Finding a target formation energy among crystals that contain zirconium

Among 14 crystals that contain zirconium, one with a formation energy of -3.205 eV/atom (tolerance 0.100 eV/atom) is wanted. Candidates are calculated singly with PBE in Quantum ESPRESSO 7.5. Earlier calculations give the following values of mean nearest-neighbour distance for the candidates.

| candidate | structure | mean nearest-neighbour distance (Å) |
|---|---|---|
| Zr3Ge3N8 | R3 | 1.9133 |
| ZrHfO4 | P-42_1m | 2.1048 |
| ZrPtSi2 | Pmn2_1 | 2.5954 |
| Zr4ZnAg | Cmmm | 2.9888 |
| Sr2ZrRuO6 | Pmna | 2.1343 |
| Zr2CuSbO6 | P4/mmm | 2.2125 |
| ZrHf2SnO8 | Cm | 2.0685 |
| Zr3VO8 | Immm | 2.0142 |
| ZrS2O6 | Pa-3 | 1.6134 |
| ZrNbSiC | R3m | 2.3624 |
| SrSc2ZrO6 | R32 | 2.0547 |
| ZrVC2 | P4/mmm | 2.2083 |
| KLaZr2O6 | Pmm2 | 2.1926 |
| Zr4HfC2N3 | R-3m | 2.2955 |

Among crystals that contain zirconium, a larger mean nearest-neighbour distance has mostly gone with a higher formation energy in earlier results. The search uses this to pick candidates. First, Zr4ZnAg is calculated, giving a formation energy of -0.132 eV/atom. The result is above the target. We move to a smaller mean nearest-neighbour distance and try KLaZr2O6 (2.1926 Å), which gives -3.198 eV/atom. This is the crystal the search was looking for.